Pressure and the lattice parameter a of MgGe2SnN4 (Cm)

Calculations with PET-MAD-S 1.6 in UPET are used to locate the pressure at which the lattice parameter a of MgGe2SnN4 (Cm) equals 8.4664 Å to within 0.0300 Å. Runs are available only at 0, 5, 10 and 20 GPa.

At 0 GPa, the starting point, the result is 8.9769 Å. Because pressure usually shortens the lattice parameters, a value that is too high calls for a move toward 10 GPa. That run gives 8.6643 Å. A straight line through the last two runs reaches the target at about 16.3 GPa. The nearest available setting, 20 GPa, gives 8.4569 Å. The search is complete after three runs, since this value is within the tolerance.